Using VASP 6.6.1 and r2SCAN, we sought the strain along [100] under uniaxial stress at which the band gap of ScTaO4 (I-4m2) comes to 3.267 eV, with a tolerance of 0.010 eV. We can run at -3, -1.5, 0, +1.5 and +3 % and at no other setting.

Starting at 0 %, we obtain 3.206 eV. That is too low, and one run does not show which way to go, so a second run follows at +1.5 %. It gives 3.150 eV. A linear estimate from the last two runs puts the target at about -1.6 %, so we run the closest setting, -1.5 %, and get 3.268 eV. The result is within tolerance, which ends the search after three runs.